For CoPdGe2 (Pmn2_1), the density depends on the strain along [100] under uniaxial stress. Runs with PW91 in VASP are used to find where it equals 8.537 g/cm³, within 0.004 g/cm³. Calculations can be run only at the settings -1.5, 0, +1.5 and +3 %.

A first calculation at 0 % gives 8.592 g/cm³.

At this stage the value is too high. Because stretching a crystal usually lowers its density, the search moves to +3 %. The result is 8.537 g/cm³. The tolerance is satisfied. The search therefore ends.